Using MACE-MPA-0+D3(BJ) in MACE, we look for a crystal with a substitution energy of 3.08 eV, within 0.20 eV, among 13 point defects in crystals that contain aluminium. The candidates are calculated one by one. The table below lists the change in volume per atom for each candidate, taken from earlier calculations.

```
candidate   crystal structure                                                                defect  change in volume (%)
MnAlFe2                  Immm  Cd-doped, +0.75% biaxial strain in the (100) plane, cell of 32 atoms                 1.214
Al2Se2BrCl               Pmm2    O-doped, −1.2% biaxial strain in the (001) plane, cell of 24 atoms                -0.394
AlBP2                    P3m1                                            Sc-doped, cell of 36 atoms                -0.250
Al2GaInN4                 I-4                                            Zn-doped, cell of 32 atoms                 0.937
Al3As2P                 I-4m2                                            Ga-doped, cell of 30 atoms                 0.024
Al2SeS                    R3m                                            Br-doped, cell of 32 atoms                 0.766
MgAl2SiO6               P-3m1                                            Ga-doped, cell of 40 atoms                -0.820
InAlN2                  I-42d                                            Ga-doped, cell of 40 atoms                 0.576
Al4Ga2P3N3               P3m1                                            In-doped, cell of 48 atoms                 0.708
Sc5AlN6                  P2/m                                             S-doped, cell of 24 atoms                 4.150
ScAlN2                   R-3m                                            Hg-doped, cell of 32 atoms                 4.045
Al2In4Sb5P               P3m1                                            Se-doped, cell of 36 atoms                -0.890
Al3AsPN                  P3m1                                            Si-doped, cell of 24 atoms                 0.298
```

For point defects in crystals that contain aluminium, a larger change in volume per atom mostly goes with a higher substitution energy, according to earlier results. This helps us decide which candidate to try.

First we calculate Si-doped Al3AsPN and obtain 2.47 eV.

The value is too low, so we choose Br-doped Al2SeS, which has a larger change in volume per atom of 0.766 %. The calculation gives 0.53 eV.

This goes against the rule of thumb: Br-doped Al2SeS takes us further from the target. Clearly the change in volume per atom is not the only factor, and the search goes on. Since we are below the target, we move to a larger change in volume per atom and try Hg-doped ScAlN2, with a change in volume per atom of 4.045 %. This gives 6.85 eV.

Since we are above the target, we move to a smaller change in volume per atom and try Cd-doped MnAlFe2, with a change in volume per atom of 1.214 %. This gives 3.06 eV.

That meets the target of 3.08 eV within the tolerance, so this is the crystal we wanted.